## Search among crystals that contain carbon for a specified minimum direct gap

Among 10 crystals that contain carbon, a crystal with a minimum direct gap of 4.17 eV (tolerance 0.10 eV) is sought. Candidates are calculated one after the other with revPBE using Elk 10.4.9. The geometries used here had been relaxed with PBEsol. Each candidate is listed with its mean atomic mass, which is known beforehand.

\begin{tabular}{lr}
\hline
candidate & mean atomic mass (u) \\
\hline
SnC (zinc blende) & 65.4 \\
Mg2C (antifluorite) & 20.2 \\
HfC (zinc blende) & 95.3 \\
SiC (zinc blende) & 20.0 \\
SiC (wurtzite) & 20.0 \\
SnC (wurtzite) & 65.4 \\
Be2C (antifluorite) & 10.0 \\
GeC (wurtzite) & 42.3 \\
TiC (zinc blende) & 29.9 \\
ZrC (zinc blende) & 51.6 \\
\hline
\end{tabular}

Earlier results for crystals that contain carbon show that a higher mean atomic mass mostly goes with a smaller minimum direct gap. This is used to guide the choice of candidates. For HfC, the first candidate, a minimum direct gap of 0.29 eV is calculated. Too low a value calls for a lower mean atomic mass, and TiC, with 29.9 u, is calculated next, yielding 0.44 eV. The value falls short of the target. Next, Be2C is chosen for its lower mean atomic mass (10.0 u), and 4.18 eV is obtained. The search is ended here, since this crystal is the one sought. It was found after three runs.